Finding the strain along [100] under uniaxial stress that gives Ga4InP5 (Imm2) the wanted minimum direct gap

At which strain along [100] under uniaxial stress does the minimum direct gap of Ga4InP5 (Imm2) come to 1.060 eV, within 0.020 eV? Calculations with WC in GPAW 26.7.0 answer this. The calculations were performed on crystal structures previously relaxed with PBE. Calculations can be run only at the following settings: 0, +1.5, +3 and +4.5 %.

We start at +3 %, which gives 1.004 eV. The value is too low, and a single run does not indicate the direction. A second run at +4.5 % therefore follows, and it gives 0.899 eV. From the last two runs, a linear estimate places the target near +2.2 %. The run at +1.5 %, the nearest available setting, gives 1.115 eV. Between +1.5 % and +3 %, two adjacent settings, the result passes through 1.060 eV, yet neither setting lands within the tolerance. The closest result is 1.115 eV, from +1.5 %. A linear estimate places 1.060 eV at roughly +2.2 %.